Which of 16 films that contain lithium has an ionisation energy of 5.47 eV, within 0.20 eV? The ionisation energy is calculated with PBEsol in the unnamed plane-wave code, one candidate at a time. Earlier calculations give the band gap for each candidate, as listed below.

```
candidate,crystal structure,film,band gap (eV)
LiTaO3(11-20),R3c,5.1 Å,3.9
Li5NCl2(11-20),R-3m,3.6 Å,1.1
LiCl(110),rock salt,3.6 Å,5.3
LiAlO2(11-20),R-3m,14.0 Å,3.6
Li2SO4(100),P2_1/c,8.1 Å,5.9
LiGdSe2(11-20),R-3m,6.1 Å,0.3
Li3SbO4(100),I4/mmm,6.2 Å,1.6
LiTa2AgTe6(010),C2/m,3.7 Å,0.5
Li3Al2GaO6(010),C2/m,12.8 Å,3.5
LiInO2(100),I4_1/amd,4.3 Å,1.9
Li9AgO5(311),–,"14 Å, Ag at the surface",1.1
Li9Bi2Sb(001),Immm,14.0 Å,0.8
LiNbO3(11-20),R3c,10.3 Å,3.1
Li2VAlO4(100),Pmmn,4.0 Å,0.5
CaLi2SiO4(100),I-42m,12.6 Å,3.9
Li4CuAuSb2(11-20),R3m,11.3 Å,0.2
```

Earlier results for films that contain lithium show that those with a larger band gap mostly have a higher ionisation energy. This guides the choice of the next candidate. For a start, LiNbO3(11-20) is taken. Its ionisation energy is 6.98 eV. Too high. The search moves to a smaller band gap and takes Li5NCl2(11-20) (1.1 eV). Its result is 3.03 eV. Joining the last two results by a straight line suggests a band gap of about 2.3 eV. LiInO2(100), at 1.9 eV, is the nearest remaining candidate and gives 5.55 eV. This crystal meets the target, which ends the search after three runs.